**Finding the biaxial strain in the (010) plane at which Zr2HfTiO8 (C222) has a given band gap**

Exercise: at which biaxial strain in the (010) plane does the band gap of Zr2HfTiO8 (C222) reach 2.668 eV, within 0.030 eV? We answer this with calculations using LDA in SIESTA. The runs can be done at -3, -1.5, 0, +1.5 and +3 %. No other settings are possible.

Start with 0 %. The calculation returns 2.990 eV. The value exceeds the target. A second point is needed to see the trend. At −1.5 % we get 3.194 eV.

Draw a straight line through the last two results. It meets the target near +2.4 %. We run at +3 %, the closest setting. The result is 2.648 eV. This meets the target of 2.668 eV within the tolerance. The search took three runs.